Finding a wanted mean nearest-neighbour distance among crystals that contain cadmium

Which of 13 crystals that contain cadmium has a mean nearest-neighbour distance of 1.69 Å, within 0.03 Å? You calculate the mean nearest-neighbour distance for one candidate at a time with PBE in the unnamed code. You start from the known mean atomic masses of the candidates, listed below.

| candidate | mean atomic mass (u) |
|---|---|
| Ba4Zn3CdSe4O4 (Pm) | 77.4 |
| HgCdTe2 (R3m) | 142.1 |
| Zn5CdTe6 (P3m1) | 100.4 |
| Mg2Zn3CdSe5S (P3m1) | 65.3 |
| Cd2SeS (R-3m) | 84.0 |
| MgCd3HgTe5 (Imm2) | 120.0 |
| MgCdTe2 (Cm) | 98.0 |
| CdHg3SeS3 (Amm2) | 111.2 |
| MgCdS2 (P3m1) | 50.2 |
| Zn3CdO4 (P-43m) | 46.6 |
| CdHgPb3Se5 (Imm2) | 132.9 |
| Be3CdO4 (Amm2) | 25.4 |
| Cd4SeS3 (Amm2) | 78.1 |

Earlier results for crystals that contain cadmium show that a higher mean atomic mass mostly goes with a larger mean nearest-neighbour distance. We use this to choose the next candidate.

You start with Mg2Zn3CdSe5S, which gives 2.52 Å.

The value is too high. Next is Be3CdO4, whose mean atomic mass of 25.4 u is lower, and the result is 1.67 Å.

The value is close enough to 1.69 Å, so this crystal is the answer.